To find out at which biaxial strain in the (001) plane the strain normal to the plane of ZrCS (C2/m) equals -1.27 % to within 0.10 %, a series of PBE calculations was run in GPAW 26.7.0. Only the settings -2, -1, +1 and +2 % were available for the runs.

The first run, at -1 %, gives 0.69 %. Physics gives a clear hint here: a crystal that is stretched in a plane usually gets thinner across it. With the value too high, the next setting to try was +2 %, and it produced -1.27 %. That is within the tolerance, so this run concluded the search.